Question: which of 8 crystals of three elements has a Debye temperature of 387 K, within 7 K? The Debye temperature is calculated for one candidate at a time with SevenNet-0 in SevenNet. Known mean nearest-neighbour distance per candidate, taken from previous calculations:

\begin{tabular}{lrr}
\hline
candidate & structure & mean nearest-neighbour distance (Å) \\
\hline
LiNbS2 & P-3m1 & 2.5072 \\
AlCuAg & P3m1 & 2.6020 \\
Co2PdPt & Pmmm & 2.6462 \\
Al4SnO8 & C2/m & 1.8375 \\
CoNiP2 & P-3m1 & 2.2800 \\
LuGaO3 & R-3 & 2.0252 \\
Lu3PbS4 & Pm-3m & 2.7818 \\
Fe3Ni2Pt & Cmmm & 2.4692 \\
\hline
\end{tabular}

The choice of candidate relies on earlier results for crystals of three elements, in which a larger mean nearest-neighbour distance mostly came with a lower Debye temperature.

Starting with Co2PdPt, the Debye temperature comes out as 312 K. Being below the target, this result points to a crystal with a smaller mean nearest-neighbour distance. Fe3Ni2Pt, whose mean nearest-neighbour distance is 2.4692 Å, gives 320 K. Since the value is below the target, CoNiP2 follows, with its smaller mean nearest-neighbour distance of 2.2800 Å. It gives 362 K. A smaller mean nearest-neighbour distance should raise the result. Candidate LuGaO3 (2.0252 Å) gives 406 K. No crystal found. The results and the search rule place the mean nearest-neighbour distance of the wanted crystal between 2.0252 Å and 2.2800 Å. None of the remaining untried candidates lies in that interval. Nearest value: 406 K, for LuGaO3.